Share of Ba replaced by Pb as a means of setting the mean nearest-neighbour distance of BaTe (rock salt)

Calculations with PBE in GPAW 26.7.0 are used to locate the share of Ba replaced by Pb at which the mean nearest-neighbour distance of BaTe (rock salt) reaches 3.28 Å to within 0.01 Å. Runs are limited to 0, 25, 50, 75 and 100 %, and no intermediate settings are available.

At 0 %, the starting point, the result is 3.54 Å. At the extreme setting used first, the value was too high. Settings on one side are therefore the only ones left, and 50 % was tried next. It gave 3.42 Å.

Moving further in the same direction, to 75 %, is the next step, since the last one was right but insufficient. It gives 3.35 Å. The direction was correct, but the step was not large enough, so a run at 100 % follows. It yields 3.28 Å. This lies within the tolerance, and the search is complete after four runs in total.

The runs described above are listed in the table below in the order in which they were carried out.

```
share replaced (%),mean nearest-neighbour distance (Å)
0,3.54
50,3.42
75,3.35
100,3.28
```